This entry finds the pressure at which the mean nearest-neighbour distance of AlBP2 (P-4m2) reaches 2.048 Å, within 0.005 Å. Calculations with r2SCAN in GPAW 26.7.0 supply each value. Runs are possible at 0, 5, 10, 15 and 20 GPa only.

The initial setting is 0 GPa, and the result is 2.123 Å. The current value is too high. It is known that pressure usually brings the atoms closer together. This points the search to 10 GPa, and the run there gives 2.068 Å. The last two runs, joined by a straight line, point to about 13.6 GPa. The search takes 15 GPa, the nearest available, and obtains 2.046 Å. This meets the target: 15 GPa gives 2.046 Å, after three runs.